# A screen of crystals that contain indium for a chosen band gap

This search covered 10 crystals that contain indium and sought a band gap of 1.671 eV, within 0.100 eV. Each candidate was calculated individually with r2SCAN using VASP 6.6.1. The geometries were taken from an earlier relaxation with LDA.

For all candidates, the mean atomic mass was available beforehand and is listed below.

| candidate | structure | mean atomic mass (u) |
|---|---|---|
| ScIn5N6 | P31m | 58.59 |
| GaIn2AsP2 | Imm2 | 72.71 |
| InCuPd | P3m1 | 94.93 |
| Al5InSb6 | P31m | 81.69 |
| ScAl4InN6 | Cm | 29.31 |
| ScAl2InO6 | R3 | 30.97 |
| In4As3P | I-42m | 89.38 |
| ScAl6Ga3In2P12 | P1 | 42.39 |
| Al3Ga2In3As8 | Pm | 72.76 |
| GaInSb2 | Pmn2_1 | 107.02 |

Among crystals that contain indium, a higher mean atomic mass had mostly gone with a smaller band gap in earlier results, and this was used to select the next candidate.

The calculation for InCuPd, the first candidate, yielded 0.000 eV. Since the value fell short of the target, the next candidate was chosen with a lower mean atomic mass. The calculation for ScIn5N6 (58.59 u) yielded 1.113 eV. Drawing a straight line through the last two results gave an estimated mean atomic mass of about 40.37 u. The closest remaining candidate was ScAl6Ga3In2P12, with 42.39 u, which gave 1.892 eV. The interval from 42.39 u to 58.59 u in mean atomic mass was indicated by the results and the search rule as the location of the wanted crystal. No untried candidate lay within it, so the search was closed. The closest computed value was that of ScAl6Ga3In2P12, 1.892 eV.